The study searches 15 crystals that contain tantalum for one with a transverse speed of sound of 2.375 km/s, within 0.090 km/s. We compute the transverse speed of sound for one candidate after another, using PET-OMAD-S in UPET 0.3.1. The following table collects the mean nearest-neighbour distance of the candidates, taken from earlier calculations.

| candidate | structure | mean nearest-neighbour distance (Å) |
|---|---|---|
| TaWMoN3 | P3m1 | 2.17 |
| TiTaN | P31m | 2.10 |
| HfTaCu2 | P-6m2 | 2.77 |
| TaCu | R-3m | 2.76 |
| Ta2Nb2VN5 | P-6m2 | 2.18 |
| HfTa2C3 | Immm | 2.23 |
| Ta2MoN3 | P-6m2 | 2.19 |
| Ta5SbAs3 | Cm | 2.66 |
| ZrTa3Si4 | Pm | 2.53 |
| TiTaAl2 | P4/mmm | 2.79 |
| Ta3NbN4 | C2 | 2.21 |
| ZrTaSi2 | Pmmm | 2.65 |
| Ta2Ru3MoSi3 | Amm2 | 2.47 |
| Ta3NbCN3 | Cm | 2.02 |
| TaAlSiC | R3m | 2.24 |

Earlier work on crystals that contain tantalum shows the transverse speed of sound mostly falling as the mean nearest-neighbour distance rises, so candidates with a larger mean nearest-neighbour distance are expected to have a lower transverse speed of sound.

The first candidate is TaAlSiC, and its transverse speed of sound comes out as 3.255 km/s.

Since the value lies above the target, we choose a larger mean nearest-neighbour distance and calculate Ta2Ru3MoSi3 (2.47 Å), which gives 3.188 km/s.

Too high. The next candidate, TaCu, has a larger mean nearest-neighbour distance (2.76 Å) and yields 1.647 km/s.

A linear estimate from the last two results suggests a mean nearest-neighbour distance of about 2.62 Å. Among those left, ZrTaSi2 is nearest, at 2.65 Å. Its result is 2.553 km/s.

From a linear estimate, the target lies at a mean nearest-neighbour distance of about 2.67 Å. Among the candidates left, Ta5SbAs3 is closest with 2.66 Å, giving 2.353 km/s.

This crystal meets 2.375 km/s, and the search concludes.